Share of Al replaced by Ni and the lattice parameter a of LaAlO3 (R-3c)

Sought here is the share of Al replaced by Ni at which LaAlO3 (R-3c) attains a lattice parameter a of 5.41 Å, within 0.01 Å, as calculated with MACE-MPA-0 in MACE. For this search, the permitted settings are 0, 7.14, 12.5 and 25 % and no others.

The search begins at 25 %, which gives 5.47 Å.
A value that is too high, from a first run at an extreme setting, leaves settings on one side only. Next in line was 12.5 %, which gave 5.46 Å.
Moving further in the same direction, to 7.14 %, yields 5.44 Å.
The last step went the right way but not far enough, so the next run is at 0 %, further on. It gives 5.42 Å.
The target of 5.41 Å is met within the tolerance, and no further runs are needed.